Search over biaxial strain in the (11-20) plane for the density of MgSe (wurtzite)

The question was at which biaxial strain in the (11-20) plane the density of MgSe (wurtzite) reached 3.106 g/cm³, within 0.008 g/cm³. It was answered with MACE-MPA-0 calculations in MACE 0.3.16. Runs were available for 0, +1.5, +3 and +4.5 %, and only for these.

The search began at 0 %, which gave 3.162 g/cm³.

It is known that stretching a crystal usually lowers its density. With the value too high, +1.5 % was chosen next and gave 3.112 g/cm³.

With this the target of 3.106 g/cm³ was met within the tolerance, and the search stopped.